Finding the strain along [001] under uniaxial stress that gives W2MoSi6 (C222) a target mean nearest-neighbour distance

The goal is a mean nearest-neighbour distance of 2.531 Å, within 0.001 Å, for W2MoSi6 (C222), and the setting we vary is the strain along [001] under uniaxial stress. All runs use PBEsol in GPAW. The settings open to us are -1.5, -1, -0.5 and 0 %, and no runs are possible in between.

At 0 %, the first calculation yields 2.558 Å. Our current value is too high. Physics points the way here: stretching a crystal usually moves its atoms apart. Following that, we moved to -0.5 % and obtained 2.549 Å. A linear estimate based on the last two runs suggests about -1.50 %, so the next run is at -1.5 %, which comes out at 2.532 Å. The result is within the tolerance, which completes the search after three runs.